Selecting among crystals of three elements by effective electron mass

This section identifies which of 8 crystals of three elements reaches an effective electron mass of 0.554 mₑ to within 0.005 mₑ. Each candidate is calculated in turn with RPBE in GPAW. The calculations start from structures previously relaxed with PBE+D3(BJ).

Earlier calculations give the minimum direct gap for every candidate, as listed in the following table.

| candidate | structure | minimum direct gap (eV) |
|---|---|---|
| WSeS | R3m | 1.8 |
| ZrSn2S6 | P-3m1 | 1.5 |
| HfSn2S6 | P-3m1 | 1.7 |
| CdHgI4 | C2/m | 1.4 |
| CdHgBr4 | C2/m | 2.3 |
| CdHgCl4 | C2/m | 2.8 |
| PtSn2S6 | P-3m1 | 1.5 |
| MoTeSe | P-3m1 | 1.3 |

Earlier results for crystals of three elements link a larger minimum direct gap to a smaller effective electron mass in most cases, and the candidates are chosen accordingly. We start with CdHgI4, which gives 0.470 mₑ. This is below the target, so a crystal with a smaller minimum direct gap is next: MoTeSe, with 1.3 eV. It gives 0.552 mₑ. This crystal meets the target, and no further candidates are examined.